At which pressure does the mean nearest-neighbour distance of HfN (rock salt) come to 2.2561 Å, within 0.0010 Å? I answered this with PBE calculations in SIESTA. The settings are limited to 0, 2, 4, 6 and 8 GPa, so any run has to use one of them.

The first run, at 0 GPa, gave 2.2773 Å. The current value is too high. Pressure usually brings the atoms closer together, so I chose 4 GPa as the next setting. It gave 2.2658 Å. A linear estimate from the last two runs points to about 7.4 GPa. I used 8 GPa, the closest available setting, and it gave 2.2558 Å. Since this lies within the tolerance, no further runs were needed. The search took three runs in total.